We want to know at which biaxial strain in the (001) plane the Fermi velocity of TiGa3 (I4/mmm) comes to 5.206 ×10⁵ m/s, allowing 0.020 ×10⁵ m/s either way. LDA calculations in FLEUR will tell us. The structures used here come from an earlier relaxation with PBEsol. You can only run the calculation at the following settings: -0.5, 0, +0.5 and +1 %.

Our first run is at 0 %. The result is 5.487 ×10⁵ m/s. This value is above the target. With only one point, the direction is not yet clear, so we try -0.5 % next and get 5.630 ×10⁵ m/s. Drawing a straight line through the last two results, we expect the target at about +0.98 %. We run at the closest available setting, +1 %, and get 5.208 ×10⁵ m/s. The result is within the tolerance, and the search is finished after three runs.